# Finding the biaxial strain in the (0001) plane that gives ZnS (P6_3mc) a target band gap

Search for ZnS (P6_3mc): at what biaxial strain in the (0001) plane is the band gap equal to 2.11 eV, within 0.01 eV? Each run is a TPSS calculation in Quantum ESPRESSO. Structures were relaxed with r2SCAN before these calculations. Runs are available only at -1.5, 0, +1.5 and +3 %.

The first run is at +1.5 %. It gives 2.27 eV.
This is above the target. To find the direction, a second run is made at +3 %. It gives 2.12 eV.
This is within the tolerance. The search ends.